The goal is a mean nearest-neighbour distance of 2.5382 Å for ReMo3Te4S4 (Pm), within 0.0005 Å. The setting varied is the biaxial strain in the (001) plane. Calculations use rev-vdW-DF2 in Quantum ESPRESSO. Only the settings 0, +0.8, +1.6 and +2.4 % are available for runs.

A first calculation is made at 0 %. It returns 2.5343 Å.

The value so far is too low. Since stretching a crystal usually moves its atoms apart, the next setting is taken from the side this points to. That setting is +1.6 %. It gives 2.5418 Å.

Fitting a straight line to the last two runs gives an estimate of +0.83 %. The run is made at +0.8 %, the nearest available setting. The result is 2.5383 Å.

This meets the tolerance. The workflow ends the search.

All runs from this workflow are collected in the following table. They appear in the order of execution.

\begin{tabular}{lr}
\hline
strain (\%) & mean nearest-neighbour distance (Å) \\
\hline
0 & 2.5343 \\
1.6 & 2.5418 \\
0.8 & 2.5383 \\
\hline
\end{tabular}